## Setting the volume per atom of WMoO6 (Cmcm) by biaxial strain in the (001) plane

For WMoO6 (Cmcm), which biaxial strain in the (001) plane gives a volume per atom of 13.61 Å³ within 0.05 Å³? Calculations with PBEsol in GPAW answer this. Results can be obtained only for -4.5, -3, -1.5 and 0 %.

The first run is at 0 %. It gives 13.92 Å³.

The value so far is too high. Since stretching a crystal usually gives it more volume, the next setting is -1.5 %. It gives 13.58 Å³. This falls within the tolerance, and the search is done.